### Adjusting the strain along [11-20] under uniaxial stress to reach a set density in WS2 (P6_3/mmc)

To establish the strain along [11-20] under uniaxial stress that gives WS2 (P6_3/mmc) a density of 7.72 g/cm³ (tolerance 0.01 g/cm³), a series of r2SCAN+D3(BJ) calculations was performed with the unnamed code. Runs are available at -2.25, -1.5, -0.75 and 0 % and at no other settings.

The first run was performed at 0 % and gave 7.64 g/cm³. The next setting, -1.5 %, was selected on physical grounds: the value so far was too low, and stretching a crystal usually lowers its density. This run gave 7.71 g/cm³. With this value inside the tolerance, the search was concluded.